This section seeks the strain along [1-100] under uniaxial stress at which Al2Ga2InN5 (R3m) attains a volume per atom of 11.955 Å³, to within 0.010 Å³, using PBEsol as implemented in VASP 6.6.1. Calculations are available only at -1.5, 0, +1.5 and +3 %, so the answer can be given only in terms of these settings.

A first calculation at 0 % gives a value of 11.785 Å³. It is established that stretching a crystal usually gives it more volume. As the value found up to this point is too low, the search continued at +1.5 %, where the calculation gave 11.872 Å³.

The last two runs, joined by a straight line, suggest that the target lies at about +2.9 %. The next run therefore uses +3 %, the nearest setting available, and gives 11.961 Å³. With this value inside the tolerance, the search is complete, having taken three runs in total.